### Looking for the share of Se replaced by S that gives Sn2Pb3Te3Se2 (Imm2) the wanted lattice parameter a

Goal for Sn2Pb3Te3Se2 (Imm2): find the share of Se replaced by S at which its lattice parameter a reaches 7.569 Å, within 0.004 Å. We calculate this with LDA in CP2K. The available settings are limited to 0, 25, 50, 75 and 100 %, and the answer must be sought among these.

At 75 % the first run comes out at 7.512 Å. That falls short, but one run isn't enough to pick a direction. At 25 % we get 7.548 Å. Right direction, not far enough yet. Next is 0 %: 7.570 Å. This falls within the tolerance of the target, and the search ends after three runs.